The aim here is to find the biaxial strain in the (0001) plane at which the band gap of MgZnSe2 (P3m1) comes to 1.617 eV, within 0.006 eV. Each step is a PBEsol calculation run in Quantum ESPRESSO 7.5. Calculations are available only at -1.6, -0.8, 0, +0.8 and +1.6 %, so the answer has to be one of these settings.

At 0 %, the starting point, the result is 1.577 eV. The result lies below the target, and the direction is not yet known, so we add a run at -0.8 %. It gives 1.599 eV. A linear estimate based on the last two results gives about -1.45 %. The closest setting available is -1.6 %, and there the result is 1.613 eV. This is within the tolerance, so the search ends here.